**What biaxial strain in its plane gives TiS2 (single layer) the wanted maximum zone-centre phonon frequency without LO shift**

Aim of these runs: find the biaxial strain in its plane at which the maximum zone-centre phonon frequency without LO shift of TiS2 (single layer) comes to 365.2 cm⁻¹ within 1.0 cm⁻¹. Method: r2SCAN, program: GPAW 26.7.0. Runs are possible at 0, +1, +2 and +3 % only, so I have to work with those points.

Run 1, at 0 %, gives 394.3 cm⁻¹. The first run already sat at an end of the available settings and gave a value that is too high. Only one direction is left to try. I took +2 %, which gives 375.4 cm⁻¹.

Drawing a straight line through the last two results, I expect the target near +3.1 %. I run the closest setting, +3 %, and get 365.9 cm⁻¹. The result matches the target of 365.2 cm⁻¹ closely enough, so I end the search.

All runs described above are listed below in the order I made them.

```
strain (%)  max. phonon at Γ, no LO shift (cm⁻¹)
0                                          394.3
2                                          375.4
3                                          365.9
```